The task is to find the biaxial strain in the (110) plane at which Pb2SeS (P4/mmm) has a volume per atom of 27.5 Å³, within 0.1 Å³. Calculations with PBEsol+SOC in VASP provide the answer. You can run the calculation only at -2.4, -1.2, 0, +1.2 and +2.4 %.

A first calculation at −1.2 % gives 26.3 Å³.

The current value is too low. From physics we know that stretching a crystal usually gives it more volume, so +1.2 % is the sensible next choice. It yields 27.5 Å³. The run at +1.2 % gives 27.5 Å³, close enough to 27.5 Å³. You stop here after two runs.